Aim: to find which of 13 crystals that contain titanium has a density of states near the Fermi level of 0.517 states/eV per atom, within 0.030 states/eV per atom. The density of states near the Fermi level is calculated with PBEsol in Elk, one candidate at a time. The crystal structures had been relaxed beforehand with r2SCAN.

Already available for all candidates is the mean atomic mass, tabulated below.

| candidate | structure | mean atomic mass (u) |
|---|---|---|
| TiC | rock salt | 29.9 |
| TiNbB4 | P6/mmm | 30.7 |
| Ti2S | P6_3/mmc | 42.6 |
| TiNbC2 | R-3m | 41.2 |
| TiTaRu2 | P4/mmm | 107.7 |
| TiMo3CN3 | P3m1 | 48.7 |
| TiTaC | P-3m1 | 80.3 |
| TiMo3 | Cmmm | 83.9 |
| TiSe | WC type | 63.4 |
| HfTiAl4 | F-43m | 55.7 |
| TiTa | P4/nmm | 114.4 |
| Zr2HfTiN2 | Amm2 | 72.8 |
| TiAl2 | I4/mmm | 33.9 |

Within crystals that contain titanium, the mean atomic mass and the density of states near the Fermi level have so far tended to rise together, those with a higher mean atomic mass mostly having a higher density of states near the Fermi level. This informs the selection.

The first candidate is TiTaC, and its density of states near the Fermi level comes out at 0.880 states/eV per atom. Too high. Moving to a lower mean atomic mass, the search takes HfTiAl4, whose mean atomic mass is 55.7 u, and obtains 0.394 states/eV per atom. Estimate (straight line through the last two results): mean atomic mass about 61.9 u. Nearest remaining: TiSe (63.4 u). Result: 0.232 states/eV per atom. The result for TiSe moved away from the target, contrary to the working rule, so the mean atomic mass is not all that counts. The search continues. Since the value lies below the target, Zr2HfTiN2 is chosen for its higher mean atomic mass of 72.8 u. Its result is 0.510 states/eV per atom. This is the crystal that was sought, and the search ends.